The mean nearest-neighbour distance of Ba (bcc) depends on the share of Ba replaced by Sr. The aim is a value of 4.10 Å, within 0.01 Å. The runs use PBEsol in VASP 6.6.1. Calculations are available only at 0, 25, 50, 75 and 100 %.

A first calculation at 25 % yields 4.18 Å. The result is too high. A single run cannot show the direction. The next run is at 75 %, and it gives 4.10 Å. This is within the tolerance. The search ends here.